# Finding the pressure at which TiMo (Cmmm) reaches a chosen volume per atom

Using GPAW and PBE, we look for the pressure at which the calculated volume per atom of TiMo (Cmmm) equals 14.734 Å³, allowing a deviation of 0.060 Å³. For this task, the runs have been set up at 0, 4, 8, 12 and 16 GPa and at no other settings.

Our first run is at 0 GPa, and it comes out at 15.947 Å³.

Our current result is too high, and we know that pressure lowers the volume per atom. This tells us which side of the range to search, and the next run, with 8 GPa, gives 15.291 Å³.

Fitting a straight line through the last two runs, we expect the target at about 14.8 GPa, so the next run is at 16 GPa, the nearest possible setting. It gives 14.745 Å³.

Since the value now falls within the tolerance, no further runs are needed, and the search finishes after three runs.